At which biaxial strain in the (001) plane does the volume per atom of SnGeSiC (Cm) reach 17.78 Å³, within 0.03 Å³? We answer this with PBEsol calculations in VASP. Only the settings -0.75, 0, +0.75 and +1.5 % are available, so the search is limited to these values.

The search opens with a run at 0 %, which gives 17.93 Å³.

So far the result is too high. We know that stretching a crystal usually gives it more volume, so the next run uses -0.75 %. It gives 17.79 Å³. This is within the tolerance, so the search ends here.